The lattice parameter a of AlN (zinc blende) as a function of share of Al replaced by Sc

The aim was to find the share of Al replaced by Sc at which AlN (zinc blende) has a lattice parameter a of 4.88 Å, to within 0.03 Å, using r2SCAN0 calculations in VASP. Calculations are available only at 0, 25, 50, 75 and 100 %, so the answer is limited to these settings.

A first calculation at 25 % yields 4.48 Å. That falls short of the target. To learn which way to move, we ran a second calculation at 75 %, with a result of 4.74 Å.

The last step helped but did not go far enough, so 100 %, further along, came next and gave 4.87 Å. This is within the tolerance, which ends the search after three runs.